### Search over biaxial strain in the (0001) plane for a set in-plane stress of MoSe2 (P6_3/mmc)

The question is which biaxial strain in the (0001) plane brings the in-plane stress of MoSe2 (P6_3/mmc) to -6.535 GPa, within 0.600 GPa. Calculations with PET-MAD-S 1.6+D3(BJ) in UPET answer it. The available settings are -3, -1.5, +1.5 and +3 %. No others can be run.

Starting at -1.5 % yields -2.937 GPa. So far the result is too high. Since more stretching needs more tensile stress, the next setting is -3 %. It gave -6.357 GPa. The result lies within the tolerance. No further runs are needed.